Which strain along [001] under uniaxial stress brings Al3Ga3Au2Ir2 (Pm) to the wanted volume per atom?

Our target is a volume per atom of 16.471 Å³ for Al3Ga3Au2Ir2 (Pm), within 0.010 Å³. We vary the strain along [001] under uniaxial stress and calculate each setting with PET-MAD-S 1.6 in UPET. At present the workflow accepts just the settings -1.6, -0.8, 0, +0.8 and +1.6 %.

We start at +0.8 % and get 16.581 Å³. The result so far is too high. Since stretching a crystal usually gives it more volume, the search moves to 0 %, which gives 16.524 Å³. A linear estimate from the last two runs puts the target near -0.74 %. We run the nearest available setting, -0.8 %, and get 16.469 Å³. This is within the tolerance, so the search ends.